Candidate selection for a required ionisation energy among sheets that contain gallium

This memo sets out a search among 9 sheets that contain gallium for an ionisation energy of 6.47 eV within 0.07 eV, calculating one candidate at a time with LDA in SIESTA 5.4.2. Previous calculations provide the mean nearest-neighbour distance for each candidate, as follows.

| candidate | form | mean nearest-neighbour distance (Å) |
|---|---|---|
| GaGeTe | 2 layers | 2.498 |
| ScGaS3 | single layer | 2.331 |
| GaIn2Se2S | single layer | 2.487 |
| Ga6Se5S | single layer | 2.411 |
| Ga3Se2S | single layer | 2.386 |
| GaSe | 3 layers | 2.441 |
| GaTe | 3 layers | 2.537 |
| Ga2SeS | single layer | 2.388 |
| GaIn2Se3 | 2 layers | 2.510 |

In sheets that contain gallium, earlier calculations show the ionisation energy tending to be lower when the mean nearest-neighbour distance is larger. Candidates are chosen with this in mind. The first candidate is GaGeTe, with an ionisation energy of 4.69 eV. Next comes ScGaS3, chosen for its smaller mean nearest-neighbour distance of 2.331 Å because the last result was too low, and it yields 6.84 eV. Since the value is too high, the search moves to a larger mean nearest-neighbour distance and takes Ga3Se2S (2.386 Å), which yields 6.04 eV. Outcome: no match found. The guiding rule, taken together with the results so far, places the mean nearest-neighbour distance of the required crystal between 2.331 Å and 2.386 Å. No untried candidate lies in that interval. Closest result recorded: ScGaS3, with 6.84 eV.